**Crystals of space group Amm2: search for a set density**

The aim was to find which of 12 crystals of space group Amm2 had a density of 9.27 g/cm³, within 0.20 g/cm³. The density was calculated with PBE in the unnamed code, one candidate at a time. For all candidates, the mean atomic mass had been known in advance:

```
candidate      mean atomic mass (u)
ScNb2VB4                      40.62
NaYZr2O6                      39.03
MgZnCd2S4                     55.34
TaPb2BiO6                     90.03
Na12CuAgAu2O8                 40.38
ZrGe3O8                       36.43
ZrTiFe2H2                     42.13
Zr3RuW2Si3                    91.85
Sc3BiSe2O4                    56.58
AlGa3P4                       45.01
KTaO3                         53.61
ScNbPb2O6                     64.83
```

The choice of candidates followed earlier results for crystals of space group Amm2, in which a higher mean atomic mass mostly came with a higher density.

The search started with ZrTiFe2H2, for which the result was 6.66 g/cm³. The value lay below the target. ScNbPb2O6, with a higher mean atomic mass of 64.83 u, was calculated next and gave 7.49 g/cm³. This was too low, so a crystal with a higher mean atomic mass came next: TaPb2BiO6, with 90.03 u. It gave 8.28 g/cm³. Since the value was below the target, the search moved to a higher mean atomic mass with Zr3RuW2Si3, at 91.85 u, which gave 9.21 g/cm³. The result matched the target of 9.27 g/cm³ within the tolerance, so this crystal was the one sought.